Searching crystals of space group P-3m1 for the desired formation energy

This section follows a search through 12 crystals of space group P-3m1 for a formation energy of −0.31 eV/atom, with a tolerance of 0.05 eV/atom, where each candidate was calculated in turn with PET-OMAD-S in UPET. For every candidate, the table below gives the mean atomic mass, which was known beforehand.

| candidate | mean atomic mass (u) |
|---|---|
| Y3Si2I | 74.96 |
| ZrTi2Os3 | 126.27 |
| YAl5N6 | 25.65 |
| Y3Si2Cl | 59.72 |
| KAu3Se2 | 131.32 |
| Ti3CN2 | 30.60 |
| HfTaAlC | 99.61 |
| Hf4Ti2CN5 | 74.31 |
| Y3Si2Br | 67.13 |
| Ca2HN | 23.79 |
| LiAuSn2 | 110.33 |
| CaCd2Sb2 | 101.68 |

Earlier results for crystals of space group P-3m1 show that those with a higher mean atomic mass mostly have a higher formation energy, and this guided the choice of candidates.

The first candidate is ZrTi2Os3, whose formation energy comes out as −0.57 eV/atom. To raise the value, the search moves to a higher mean atomic mass and takes KAu3Se2 (131.32 u), which gives −0.34 eV/atom. This is the crystal that was sought, and the search ends here.